The target is a lattice parameter c of 13.27 Å for Ba2SnO4 (I4/mmm), with a tolerance of 0.01 Å. The setting varied is pressure. Each run is a PBEsol calculation in CP2K. Calculations can be run at 0, 1.5, 3 and 4.5 GPa and at no other settings.

The first run, at 0 GPa, gives 13.38 Å. So far the result is too high. Since pressure usually shortens the lattice parameters, the search moves to 3 GPa. The value there is 13.27 Å. This lies close enough to the target of 13.27 Å. The search stops after two runs.